We look for the share of Cd replaced by Be that brings the maximum gap near the Fermi level of CdSe (wurtzite) to 0.79 eV, to within 0.01 eV, with PBEsol calculations run in VASP. Calculations are limited to the settings 0, 5.56, 12.5 and 25 %.

At 0 %, the first result is 0.53 eV. With the starting setting at one end of the range giving too low a value, all remaining candidates lie on one side. Running 5.56 % gives 0.63 eV.

The linear estimate from the last two runs is about 14.5 %, so the next run is at 12.5 %, the closest available setting: 0.76 eV. The target is still not reached after a step in the right direction, so the next run is at 25 %: 0.79 eV. That meets the target 0.79 eV within the tolerance. Search complete after four runs.

The following table gives every run described above, listed in the order of execution.

| share replaced (%) | max. gap near the Fermi level (eV) |
|---|---|
| 0 | 0.53 |
| 5.56 | 0.63 |
| 12.5 | 0.76 |
| 25 | 0.79 |